The question was which of 10 crystals of space group I-4m2 came to a band gap of 0.5 eV, within 0.1 eV. Candidates were calculated one after the other with LDA in ABINIT 10.8.3. Before these runs, the structures had been relaxed using PBEsol.

Listed below is the mean atomic mass of each candidate, known in advance.

```
candidate,mean atomic mass (u)
Al2GaSb3,81.49
Al2GaP3,36.10
AlGa2P3,43.23
Ga2BSbAs2,70.31
GaSb2AsP2,75.02
AlGa2SbAs2,73.01
Ga2InSbAs2,87.64
ZrHfO4,55.62
AlSb2P3,60.57
Al2GaAsP2,43.43
```

Guide for the choice: in earlier results for crystals of space group I-4m2, those with a higher mean atomic mass mostly had a smaller band gap. The search began with ZrHfO4. Result: 4.0 eV. The last result was above the target. Next was Ga2InSbAs2, chosen for its higher mean atomic mass of 87.64 u, and it gave 0.0 eV. The last two results, joined by a straight line, placed the target near a mean atomic mass of 83.64 u. The nearest candidate left, Al2GaSb3 at 81.49 u, was run next and gave 0.6 eV. That matched the target of 0.5 eV within the tolerance, and the search among crystals stopped here.